The question is which of 9 crystals that contain phosphorus has a mean nearest-neighbour distance of 2.557 Å, within 0.040 Å. The mean nearest-neighbour distance is calculated with PBEsol in Quantum ESPRESSO, one candidate at a time. The candidates are listed below together with their known mean atomic mass.

| candidate | mean atomic mass (u) |
|---|---|
| GaInP2N4O2 (P1) | 33 |
| InBP2 (R-3m) | 47 |
| AlInP2 (R3m) | 51 |
| BaCdPF (P4/nmm) | 75 |
| AlInSbP (P-4m2) | 74 |
| Al6Sb5P (Pmm2) | 67 |
| PC2N (P222_1) | 17 |
| AlGa3SbP3 (P3m1) | 56 |
| Ge2SbPO (Cm) | 63 |

Earlier results for crystals that contain phosphorus show that those with a higher mean atomic mass mostly have a larger mean nearest-neighbour distance, and this guides the choice of candidates.

The crystal AlInP2 comes first, and its mean nearest-neighbour distance turns out to be 2.406 Å. Since the result lies below the target, the next candidate should have a higher mean atomic mass. The crystal Ge2SbPO, with 63 u, gives 2.094 Å. The result for Ge2SbPO moved away from the target, against the rule of thumb, so the mean atomic mass is clearly not all that counts. The search continues nonetheless. As the result is too low, the search moves to a higher mean atomic mass and takes AlInSbP (74 u), which comes out at 2.537 Å. The result lies within the allowed deviation from the target, and this crystal ends the search.